### Finding the share of Si replaced by B at which Si9Ge (Cm) reaches a wanted lattice parameter c

Using the unnamed code with PBEsol, we search for the share of Si replaced by B at which the lattice parameter c of Si9Ge (Cm) equals 9.45 Å, allowing 0.01 Å. Runs can be performed at 0, 3.7, 5.56 and 11.11 %, but not at any intermediate setting.

The first calculation, at 11.11 %, yields 9.21 Å. Starting from an extreme setting, the first result came out too low. This leaves the settings on one side only, and the next run, with 3.7 %, yields 9.34 Å. Going further in the same direction, to 0 %, yields 9.44 Å. This lies within the tolerance, which completes the search.